Selecting from crystals of three elements by band gap

Among 10 crystals of three elements, we look for one with a band gap of 3.805 eV within 0.200 eV. RPBE calculations in SIESTA handle one candidate after the other. All structures use geometries that PBEsol relaxed beforehand. The mean atomic mass is available in advance for every candidate and appears in the table below.

| candidate | structure | mean atomic mass (u) |
|---|---|---|
| AlGaO3 | R32 | 28.9 |
| LaGaO3 | R-3c | 51.3 |
| NiCu2Pt | C2/m | 95.2 |
| Fe3Co2Pt7 | P-4m2 | 137.6 |
| AlGa5P6 | Pm | 46.8 |
| Si3GeO8 | Immm | 23.7 |
| TiWO5 | Amm2 | 44.5 |
| MnInNi2 | Heusler | 71.8 |
| Si8GeSn3 | Cm | 54.5 |
| GaCuO2 | P6_3/mmc | 41.3 |

The search draws on a trend from earlier results: crystals of three elements with a higher mean atomic mass mostly have a smaller band gap.

First, we calculate TiWO5 and obtain 0.000 eV. To raise the value, the next candidate is Si3GeO8, with a lower mean atomic mass of 23.7 u. It gives 3.801 eV. This is the crystal the search looks for, so the search stops.